At which strain along [11-20] under uniaxial stress does the transverse strain of Mg2AsI (R3m) equal 0.5 %, within 0.1 %? The question is answered by PBEsol calculations in VASP 6.6.1. Calculations can be carried out only at the following settings: -3, -1.5, +1.5 and +3 %.

The search begins at +3 %, where the result is −1.1 %. At this stage the result was too low. It is known that a crystal that is stretched in one direction usually shrinks across it. Accordingly, the search moved to −1.5 %, where the calculated value was 0.5 %. As this is within the tolerance of the target value, no further runs were made. The search required two runs.